Which biaxial strain in the (001) plane puts the minimum direct gap of CaO (rock salt) where I want it

Question for this entry: at which biaxial strain in the (001) plane does the minimum direct gap of CaO (rock salt) come to 5.92 eV (within 0.02 eV)? I answer it with G0W0@PBEsol runs in VASP 6.6.1. All geometries come from an earlier relaxation with PBE. Runs are possible at 0, +1, +2 and +3 % and at no other setting.

First setting tried: 0 %. Result: 6.23 eV. My starting point was already at the end of the range, and the result there was too high. That leaves only one direction to go, so the next run was +2 %, which gave 5.93 eV. This is within tolerance, so the search ends after two runs.